## Strain along [001] under uniaxial stress required for a given density of TiN (rock salt)

The task is to determine the strain along [001] under uniaxial stress at which the density of TiN (rock salt) reaches 5.589 g/cm³, within 0.010 g/cm³. This is addressed by calculations with PBEsol in Quantum ESPRESSO 7.5. Only the following settings can be evaluated: -3, -1.5, 0, +1.5 and +3 %.

At 0 %, the initial run gives 5.532 g/cm³.

At this stage the result is too low. It is known that stretching a crystal usually lowers its density. The search therefore moves to -1.5 %, where the value is 5.589 g/cm³. The result is close enough to the target, and the search stops after two runs.